### Screening of crystals of space group R-3m by mean nearest-neighbour distance

Goal: find among 12 crystals of space group R-3m one with a mean nearest-neighbour distance of 2.121 Å within 0.040 Å. Candidates are calculated one after another using PBEsol in VASP 6.6.1. Each candidate's mean atomic mass is known in advance:

```
candidate   mean atomic mass (u)
VCo2Ni                     56.88
Hg6Sb3As                  164.37
MgO                        20.15
KLaS2                      60.53
CoNiSe2                    68.89
Ni3Ag2SbO8                 45.83
TlPF6                      43.67
Ni3Cu2SbO8                 39.49
Eu2Al3In                   83.28
Cs2BrCl                    95.29
K4HgP2                     59.85
Fe2CoPd                    69.26
```

Guide for this search: among crystals of space group R-3m, those with a higher mean atomic mass mostly have a larger mean nearest-neighbour distance. This comes from earlier results.

The search starts with Cs2BrCl, which gives 3.497 Å. Too high. So the next pick has a lower mean atomic mass. MgO, with 20.15 u, gives 2.105 Å. This is the crystal the search was for. The search ends.